# Setting the density of LiFeP (P4/nmm) by strain along [001] under uniaxial stress

At which strain along [001] under uniaxial stress does the density of LiFeP (P4/nmm) reach 3.99 g/cm³, within 0.01 g/cm³? r2SCAN calculations in the unnamed plane-wave code answer this. Only the settings -3, -1.5, 0, +1.5 and +3 % can be computed.

The first run, at 0 %, gives 3.95 g/cm³. The value so far is too low. Since stretching a crystal usually lowers its density, the next run uses -1.5 %, which gives 3.99 g/cm³. This is within the tolerance, so the search ends.